Worked example: the strain along [001] under uniaxial stress at which Nb2O5 (Pmmn) reaches a given volume per atom

We wish to know the strain along [001] under uniaxial stress at which the volume per atom of Nb2O5 (Pmmn) comes to 14.095 Å³, give or take 0.020 Å³. Calculations with PBEsol, carried out in the unnamed plane-wave code, will settle the question. Only the settings -2, -1, 0, +1 and +2 % can be computed. Intermediate values are not available.

The opening run is made at 0 %, and it returns 13.900 Å³. As the current value is too low and stretching a crystal usually gives it more volume, the search moves to +1 %. This gives 13.995 Å³. From a linear estimate, about +2.1 % should hit the target. The closest available setting is +2 %, and its result is 14.089 Å³. The value is now close enough to 14.095 Å³, and no further runs are needed.